Here 10 crystals of three elements are searched for a maximum zone-centre phonon frequency without LO shift of 617.8 cm⁻¹, within 20.0 cm⁻¹, with one candidate at a time calculated by r2SCAN in the unnamed plane-wave code.

Listed below is the volume per atom of each candidate, taken from earlier calculations.

```
candidate        volume per atom (Å³)
ZnCd2Te3 (Imm2)                 32.88
MgCdTe2 (P3m1)                  34.54
ZrGeO4 (I-4m2)                  12.40
Al7GaP8 (Pm)                    20.53
Hf2CO (P-3m1)                   12.18
BaZnF4 (Cmc2_1)                 14.82
LiBS2 (I-42d)                   14.76
TiAlAg (P3m1)                   16.59
HfTiN2 (P-6m2)                  10.59
CdSnO3 (R-3)                    13.00
```

Among crystals of three elements, a larger volume per atom has mostly gone with a lower maximum zone-centre phonon frequency without LO shift in earlier results, and this guides the search. The first candidate is Al7GaP8, and its maximum zone-centre phonon frequency without LO shift comes out as 439.1 cm⁻¹. The value falls short, so the choice falls on a smaller volume per atom: CdSnO3 (13.00 Å³) yields 622.6 cm⁻¹. The crystal thus meets the target within the tolerance, and the search ended.